Search over the biaxial strain in the (0001) plane for a target density of Zn3Ga2O6 (R3m)

The biaxial strain in the (0001) plane at which the density of Zn3Ga2O6 (R3m) reaches 5.687 g/cm³, within 0.010 g/cm³, is sought by calculations with PBE in VASP 6.6.1. No settings other than -1, 0, +1 and +2 % were considered in the runs.

A first run at +2 % gives 5.483 g/cm³. So far the value is too low. +1 % is tried next, since stretching a crystal usually lowers its density. It gives 5.550 g/cm³. The target is estimated at about -1.0 % by a straight line through the last two points. A run at -1 %, the nearest available setting, gives 5.689 g/cm³. The target of 5.687 g/cm³ is met within the tolerance, and the search is stopped.